Picking out one of the crystals of space group Pnma by its refractive index

The task here is to pick out, from 9 crystals of space group Pnma, one with a refractive index of 1.840 to within 0.030. The refractive index is calculated one crystal after another, using PBEsol in VASP. For each candidate, the minimum direct gap from earlier calculations is as follows.

\begin{tabular}{lr}
\hline
candidate & minimum direct gap (eV) \\
\hline
Li2HIO & 4.4 \\
ZnSiO3 & 3.7 \\
PbBr2 & 3.2 \\
SrH2 & 3.7 \\
BaCO3 & 4.4 \\
HfO2 & 3.2 \\
PbCl2 & 3.9 \\
BaCl2 & 4.9 \\
PbF2 & 4.5 \\
\hline
\end{tabular}

Guide for the choice: in earlier results for crystals of space group Pnma, those with a larger minimum direct gap mostly have a lower refractive index.

Starting with PbBr2, the calculated refractive index is 2.509. Too high. Going to a larger minimum direct gap, I picked PbF2 (4.5 eV), which gives 1.929. A straight line through the last two results puts the target at a minimum direct gap of about 4.7 eV. Among the remaining candidates, BaCl2 comes nearest, at 4.9 eV. It gives 1.842. This crystal fits the target of 1.840. The search ends here.